## Selection of crystals that contain aluminium by band gap

PBEsol calculations in ABINIT 10.8.3 are used to find, among 13 crystals that contain aluminium, one with a band gap of 1.214 eV. A result within 0.100 eV counts as a match. Candidates are calculated one by one. PBE was used for the preceding structure relaxation. The mean atomic mass is available for all candidates before the search. The list follows.

```
candidate   structure  mean atomic mass (u)
AlIn           P4/mmm                  70.9
Al3InSb4         Amm2                  85.4
AlInSbP           R3m                  73.6
Zn2AlCuSe4      I-42m                  67.1
AlGaIn2N4          Pm                  47.8
GaAlAs2           R3m                  61.6
ZrAl2PbO6         R32                  44.8
NbAl5          P6_322                  38.0
AlMo             Cmmm                  61.5
AlInBiP          Pmm2                  95.4
Al3AsP2          Pmm2                  36.3
Al2O3             R3m                  20.4
ScAl2BiO6          R3                  40.4
```

Within crystals that contain aluminium, the band gap is mostly smaller where the mean atomic mass is higher. Earlier results show this trend. It guides which candidate comes next. First candidate: NbAl5, with a band gap of 0.000 eV. This is too low. A crystal with a lower mean atomic mass is next: Al2O3, with 20.4 u. It gives 3.925 eV. A linear estimate from the last two results gives a mean atomic mass of about 32.6 u. The closest remaining candidate is Al3AsP2, at 36.3 u. The result is 1.167 eV. This crystal is the one sought. The search ends.